## Finding the biaxial strain in the (001) plane that gives CsSnI2Br (P4/mmm) a chosen volume per atom

This part searches for a value of the biaxial strain in the (001) plane that brings the volume per atom of CsSnI2Br (P4/mmm) to 44.45 Å³. Results within 0.10 Å³ count as a match. The method is r2SCAN, and the program is GPAW. Runs are possible only at the following settings: -1.5, -0.75, 0, +0.75 and +1.5 %.

A first run is made at 0 %. It gives 45.65 Å³.

So far the result is too high. Since stretching a crystal usually gives it more volume, the next setting should be -1.5 %. The run with -1.5 % gives 44.50 Å³. This is within the tolerance. The search is complete.